Biaxial strain in the (10-10) plane as a control on the density of Zr3CN (R3c)

Calculations with PBE in Quantum ESPRESSO 7.5 serve to locate the biaxial strain in the (10-10) plane at which Zr3CN (R3c) reaches a density of 6.72 g/cm³, within 0.01 g/cm³. The available settings were limited to -1, 0, +1 and +2 %.

Starting at 0 %, the calculation gives 6.64 g/cm³.

It is known that stretching a crystal usually lowers its density. With the current value too low, this points to -1 %, and the result there is 6.72 g/cm³.

With this value inside the tolerance, the search stops after two runs.